Biaxial strain in the (11-20) plane and the Poisson's ratio of AlBP2 (P3m1)

The aim of this series of runs is to find the biaxial strain in the (11-20) plane at which the Poisson's ratio of AlBP2 (P3m1) reaches 0.2344, within 0.0010. Each run is a PBEsol calculation in Quantum ESPRESSO 7.5. The settings available for runs are -1, -0.5, 0, +0.5 and +1 %, and each run uses exactly one of them.

The search begins at 0 %, where the result is 0.2278.

The result is too low, but one run cannot show which way the setting should change, so the next calculation is done at +1 %. It gives 0.2147.

A straight line through the last two runs reaches the target at about -0.50 %. The nearest available setting is -0.5 %, and the run there gives 0.2343.

That result lies close enough to the target of 0.2344, and no further runs were needed.